The target here is a mean nearest-neighbour distance of 2.227 Å for SnO (P4/nmm), accepted within 0.001 Å. Runs at different values of the biaxial strain in the (001) plane are calculated with r2SCAN+rVV10 in VASP until one meets it. No run can be made at settings other than 0, +0.5, +1 and +1.5 %.

Starting at 0 %, the calculation returns 2.221 Å.

So far the value is too low. It is known that stretching a crystal usually moves its atoms apart, and this points to +0.5 % as the next setting. The run there returns 2.226 Å.

This result is within the tolerance, so the search ends here.